Finding a target volume per atom among crystals of space group I-4m2 that contain nitrogen

We search 11 crystals of space group I-4m2 that contain nitrogen for a volume per atom of 18.8 Å³, within 0.3 Å³. Each candidate is calculated in turn with LDA in SIESTA. We already know the mean atomic mass of every candidate. The values are listed here.

| candidate | mean atomic mass (u) |
|---|---|
| Ti2Ru2CN | 54 |
| Al3AsN2 | 31 |
| Ga3AsN2 | 52 |
| In3AsN2 | 75 |
| Au4NCl | 140 |
| Ti2V2CN | 37 |
| AlB2PN2 | 18 |
| Ti2Mo2CN | 52 |
| YSc2InN4 | 44 |
| AlIn2Sb2N | 86 |
| AlGa2N3 | 35 |

In earlier results for crystals of space group I-4m2 that contain nitrogen, the mean atomic mass and the volume per atom mostly rise together. A higher mean atomic mass thus points to a larger volume per atom. This guides the choice.

1. First comes Ga3AsN2. Its result is 14.3 Å³.
2. Too low. The next candidate should have a higher mean atomic mass. AlIn2Sb2N, at 86 u, gives 25.0 Å³.
3. The last two results define a straight line. It meets the target at a mean atomic mass of about 66 u. In3AsN2, at 75 u, is nearest among those left. It yields 18.9 Å³.

The crystal matches the target within the tolerance. The search ends.